The aim is to find the strain along [110] under uniaxial stress at which Pt (fcc) has a volume per atom of 15.01 Å³, within 0.01 Å³. The volume per atom is calculated with AM05+SOC in VASP. Calculations are available only at 0, +1.5, +3 and +4.5 %.

At 0 %, the first run yields 14.96 Å³.

So far the value is too low. The next setting, +3 %, is chosen on the side indicated by the fact that stretching a crystal usually gives it more volume, and it gives 15.04 Å³.

From a linear estimate through the last two points, the target lies at about +1.9 %. The run at the nearest available setting, +1.5 %, gives 15.00 Å³.

With this result inside the tolerance, the search is complete after three runs.